## Search among crystals of four elements for a specified formation energy

To find which of 10 crystals of four elements reaches a formation energy of -1.858 eV/atom (within 0.040 eV/atom), candidates were run one by one with AM05 in SIESTA 5.4.2.

For each candidate, the volume per atom is already known from earlier calculations:

```
candidate,volume per atom (Å³)
Bi4P4Te3S3 (P2/m),25.5
Sr2Hf2Pb2As (Cc),27.9
TaNb2CO2 (Cm),11.0
MnCdSeS (R3m),19.5
Hf2TiNbN4 (Pmmm),10.8
NaLiBi2O6 (R32),13.4
Rb3K3Au2O2 (P-4m2),31.3
NaLiSc2Te4 (P4/mmm),25.9
Mg4PNCl2 (I-4m2),17.4
CdSnPb2Se4 (R3m),27.0
```

Within crystals of four elements, the volume per atom and the formation energy have tended to rise together: those with a larger volume per atom mostly have a higher formation energy. This informs the choice.

Starting with Sr2Hf2Pb2As gives a formation energy of -0.450 eV/atom.

With the result too high, the search moves to Hf2TiNbN4, whose volume per atom is 10.8 Å³, a smaller value. It yields -1.837 eV/atom.

Target of -1.858 eV/atom met. This crystal is the one the search was after.